**Finding the share of S replaced by O that gives ZnS (zinc blende) a chosen lattice parameter a**

The question here is which share of S replaced by O sets the lattice parameter a of ZnS (zinc blende) to 4.743 Å, within 0.040 Å, and we answer it with PET-OMAD-S calculations in UPET. Calculations are possible at 0, 25, 50, 75 and 100 % and at no intermediate or further settings.

The first run, at 25 %, gives 5.155 Å. The value is too high. With only one run we cannot tell the direction, so we try 50 % as well and obtain 4.948 Å.

From a linear estimate through the last two runs, the target lies at about 75 %. The closest setting we can use is 75 %, which gives 4.748 Å. The result meets the target within the tolerance, and the search stops after three runs.